### Tuning the lattice parameter a of LaNi3Pb2 (P6/mmm) by pressure

For LaNi3Pb2 (P6/mmm), we look for the pressure that gives a lattice parameter a of 5.74 Å within 0.01 Å. The lattice parameter a is calculated with PBE, using VASP. For this question, the set of allowed settings is fixed: 0, 1.5, 3 and 4.5 GPa.

We start at 0 GPa. The result is 5.85 Å. At this point the result is too high. It is known that pressure usually shortens the lattice parameters. Applying this, the next setting is 3 GPa, and the run gives 5.77 Å. The linear estimate from the last two runs is about 4.1 GPa. At 4.5 GPa, the nearest available setting, the result is 5.74 Å. This result is within the tolerance, and the search ends after three runs.